This search covers 13 crystals that contain boron. The target is an elastic constant C33 of 136.0 GPa, within 9.0 GPa. PET-OMat-S calculations in UPET 0.3.1 are run for one candidate at a time. For each candidate, the formation energy is already available from earlier calculations. These values are collected in the following table.

```
candidate,formation energy (eV/atom)
Ni5B (I4/mmm),0.059
LaBC (I4mm),0.103
Ti6Sn2B (P-62m),-0.417
In4BSb2P3 (R3m),0.196
InB4PN4 (R3m),-0.232
NbGe2B (R3m),0.194
InBN2 (I-42d),-0.283
AlBPN (P3m1),-0.774
CaZrNi6B (P4mm),-0.308
GaIn2BBi4 (P3m1),0.379
In2BP3 (I-4m2),0.045
CaZrPd6B (P4mm),-0.664
Al2GaBN4 (I-42m),-1.023
```

For crystals that contain boron, earlier results link the formation energy and the elastic constant C33. Where the formation energy is higher, the elastic constant C33 is mostly lower. This guides the selection.

We start with Ni5B. The calculation gives 233.7 GPa. The value is above the target. The next candidate needs a higher formation energy. In4BSb2P3 has 0.196 eV/atom and gives 109.8 GPa. A straight line through the last two results puts the target at a formation energy of about 0.167 eV/atom. Of the crystals left, NbGe2B comes nearest with 0.194 eV/atom, and it gives 138.4 GPa. This crystal fulfils the target of 136.0 GPa. The search is complete.